We have 14 crystals that contain indium, and we want the one whose density of states near the Fermi level comes to 1.302 states/eV per atom, give or take 0.050 states/eV per atom. Each candidate gets its own vdW-DF-C09 calculation in SIESTA 5.4.2. The table below lists the mean nearest-neighbour distance for each candidate, taken from earlier calculations.

<table>
<tr><th>candidate</th><th>mean nearest-neighbour distance (Å)</th></tr>
<tr><td>InSn4 (Ccce)</td><td>3.015</td></tr>
<tr><td>In2O (Pn-3m)</td><td>2.212</td></tr>
<tr><td>Y2In (P6_3/mmc)</td><td>3.159</td></tr>
<tr><td>Sc3In (Cu3Au type)</td><td>3.156</td></tr>
<tr><td>In2SbP (P3m1)</td><td>2.643</td></tr>
<tr><td>InSb (P4/mmm)</td><td>3.052</td></tr>
<tr><td>Ga2In2Sb3As (R3m)</td><td>2.678</td></tr>
<tr><td>InBSbAs (R3m)</td><td>2.318</td></tr>
<tr><td>InPN2 (P3m1)</td><td>1.829</td></tr>
<tr><td>InCu (Imma)</td><td>2.612</td></tr>
<tr><td>InAg3 (Cu3Au type)</td><td>2.931</td></tr>
<tr><td>InCuAu2 (P4/mmm)</td><td>2.848</td></tr>
<tr><td>AlInTeSe2 (R3m)</td><td>2.720</td></tr>
<tr><td>InAu2 (P6_3/mmc)</td><td>2.792</td></tr>
</table>

To choose the next candidate, we lean on earlier results for crystals that contain indium, which show that those with a larger mean nearest-neighbour distance mostly have a higher density of states near the Fermi level.

1. We start with InAu2, and its density of states near the Fermi level comes out as 0.255 states/eV per atom.
2. As the result falls short of the target, Y2In, with a larger mean nearest-neighbour distance of 3.159 Å, is calculated next and gives 1.335 states/eV per atom.

So this crystal is the one we wanted, and we are done.